Which of 11 crystals that contain carbon has a Young's modulus of 150 GPa, within 10 GPa? We calculate the Young's modulus one candidate at a time with PET-OMAD-S in UPET 0.3.1.

Earlier calculations give the volume per atom of each candidate, listed below.

<table>
<tr><th>candidate</th><th>structure</th><th>volume per atom (Å³)</th></tr>
<tr><td>Zr5HfC3N3</td><td>Cm</td><td>12.18</td></tr>
<tr><td>Ta2VC3</td><td>Immm</td><td>10.30</td></tr>
<tr><td>Zr7HfC2N6</td><td>Pm</td><td>11.97</td></tr>
<tr><td>NbW2C3</td><td>Immm</td><td>10.52</td></tr>
<tr><td>TiNbCN</td><td>I-4m2</td><td>10.26</td></tr>
<tr><td>Si3GeC2</td><td>Imm2</td><td>13.07</td></tr>
<tr><td>Ti4CN3</td><td>P4/mmm</td><td>9.42</td></tr>
<tr><td>Ti2CN</td><td>P4/mmm</td><td>9.55</td></tr>
<tr><td>SiGe2C</td><td>P-4m2</td><td>16.27</td></tr>
<tr><td>HfTaNbC3</td><td>I4mm</td><td>11.35</td></tr>
<tr><td>Si7C</td><td>Amm2</td><td>17.24</td></tr>
</table>

Among crystals that contain carbon, a larger volume per atom has mostly gone with a lower Young's modulus in earlier results. We use that to guide the choice.

The first candidate is Ti2CN, and its Young's modulus comes out as 432 GPa.

The value lies above the target, and SiGe2C, whose volume per atom of 16.27 Å³ is larger, is tried next. The result is 164 GPa.

Following a straight line through the two latest results, we aim for a volume per atom of about 16.62 Å³. That points to Si7C (17.24 Å³), which gives 149 GPa.

That fits the target of 150 GPa, so this crystal is the answer.